### Determination of the biaxial strain in the (0001) plane that gave WMoSeS3 (P3m1) the wanted minimum direct gap

The objective was a minimum direct gap of 1.271 eV (tolerance 0.010 eV) for WMoSeS3 (P3m1), adjusted through the biaxial strain in the (0001) plane. Runs were done in GPAW with LDA. Before these calculations, all structures were relaxed with PBE+D3(BJ). The available runs covered -1.5, -1, -0.5 and 0 %, and nothing in between or beyond.

The starting point was 0 %. The result was 1.141 eV. The initial setting was at one end of the range, and the result was too low. All remaining candidates lay on one side of it. The next run used −1 % and gave 1.268 eV. The result met the target of 1.271 eV within the tolerance, so no further runs were made.